We want the strain along [0001] under uniaxial stress at which B2PN (P3m1) has a volume per atom of 8.86 Å³, to within 0.01 Å³, and we find it with PET-OMat-S calculations in UPET. Runs are possible at 0, +1, +2 and +3 %, and at no other settings.

The search opens at 0 %, with a result of 8.80 Å³.

The value so far is too low. Since stretching a crystal usually gives it more volume, the next setting to try is +2 %, which gives 8.91 Å³.

On a straight line through the last two points, the target sits at about +1.1 %. The closest setting available is +1 %, with a result of 8.86 Å³.

That is close enough, and the search ends.